The task here is to find the biaxial strain in the (0001) plane at which Ti (hcp) has a c-axis product of resistivity and mean free path of 9.48 ×10⁻¹⁶ Ω m², allowing 0.03 ×10⁻¹⁶ Ω m² either way. The calculations use PBEsol in the unnamed plane-wave code. The settings at which I am able to carry out runs are -2.4, -1.6, -0.8 and 0 %.

At 0 % the calculation gives 9.87 ×10⁻¹⁶ Ω m².

Since I began at an extreme setting and the value was too high, every remaining candidate lies on one side of it. I therefore move to -1.6 % and obtain 9.48 ×10⁻¹⁶ Ω m². That is close enough to the target of 9.48 ×10⁻¹⁶ Ω m², and I stop after two runs.